Identifying a crystal with a required Young's modulus among crystals that contain oxygen

We sought, among 13 crystals that contain oxygen, a crystal with a Young's modulus of 220.14 GPa, within 6.00 GPa. The Young's modulus was calculated for one candidate at a time with MACE-MPA-0 in MACE. The table below gives the formation energy of each candidate, taken from earlier calculations.

```
candidate           formation energy (eV/atom)
Li2CdGeO4 (Pmn2_1)                      -1.907
LuInCu2O4 (P-3m1)                       -1.939
YTaO4 (P2_1/c)                          -3.371
Mg4Ta2O9 (P3c1)                         -2.969
HfSiSn2O8 (Cmmm)                        -2.440
Cd2SeSO8 (Pm)                           -1.281
ZrPb2O6 (P-3m1)                         -1.726
LaSc2BiO6 (P-3m1)                       -3.055
GaInBi2O6 (P-6m2)                       -1.575
Ba3GeO (Pm-3m)                          -1.300
LuYSc2Ta4O16 (C2)                       -3.364
GaInO3 (R-3)                            -1.835
Na4SiGeO6 (Cm)                          -2.206
```

For crystals that contain oxygen, earlier calculations indicate that the Young's modulus is mostly lower where the formation energy is higher. This relation informed the order in which candidates were examined.

1. The calculation for Cd2SeSO8, the first candidate, gives 61.07 GPa.
2. The result is under the target, so we moved to LaSc2BiO6, a crystal with a lower formation energy (-3.055 eV/atom). Its value is 141.22 GPa.
3. This is too low, so a crystal with a lower formation energy was chosen next: YTaO4, with a formation energy of -3.371 eV/atom. It gives 220.55 GPa.

This crystal is therefore the one sought, and the search ends here.